For ZrHf2MoN4 (P3m1), we look for the pressure at which the volume per atom comes to 11.39 Å³, allowing 0.02 Å³ either way. We use MACE-MPA-0 in MACE 0.3.16 for each calculation. The available settings are 0, 2.5, 5, 7.5 and 10 GPa, and runs can only be done at these values.

We start at 0 GPa and get 11.80 Å³. So far the value is too high. Here some physics helps: pressure lowers the volume per atom. Following that, we try 2.5 GPa and get 11.68 Å³. Following a straight line through the last two runs, the target should be at about 8.5 GPa. So we try 7.5 GPa, the nearest available setting, and get 11.48 Å³. A straight line through the last two runs reaches the target at about 9.8 GPa. The nearest setting available is 10 GPa, and it gives 11.38 Å³. This falls within the tolerance, so the search is finished.